## Identification of a crystal with a given minimum direct gap among crystals that contain aluminium

The question is which of 12 crystals that contain aluminium has a minimum direct gap of 0.4 eV, within 0.1 eV. The minimum direct gap is calculated for one candidate at a time with LDA in CP2K. The formation energy of each candidate is known from earlier calculations and is listed in the following table.

| candidate | structure | formation energy (eV/atom) |
|---|---|---|
| Al3InP4 | P-43m | -0.526 |
| Al4Te2SeS | Pm | -0.587 |
| AlGaBN3 | P3m1 | -1.078 |
| Al3BAs2P2 | Pmm2 | -0.312 |
| YAlCO | P6_3mc | -1.810 |
| AlGaInAs3 | Imm2 | -0.330 |
| Mg2Al2Se5 | P-3m1 | -1.000 |
| YAlO3 | cubic perovskite | -3.608 |
| InAlN2 | Pmma | -0.398 |
| Al2GaSb2As | Cm | -0.254 |
| Al3Ga4Sb7 | R3m | -0.169 |
| Al8As3P5 | Pm | -0.575 |

Earlier results for crystals that contain aluminium show that those with a higher formation energy mostly have a smaller minimum direct gap. This guides the choice of the next candidate.

The search begins with YAlO3. Its minimum direct gap is 3.4 eV. Being above the target, the result points to a crystal with a higher formation energy. For Mg2Al2Se5, with -1.000 eV/atom, the calculation gives 1.1 eV. A linear estimate from the last two results puts the target near a formation energy of -0.206 eV/atom. The closest remaining candidate is Al3Ga4Sb7, with -0.169 eV/atom, which yields 0.5 eV. This is the crystal that was looked for, and the search stops here.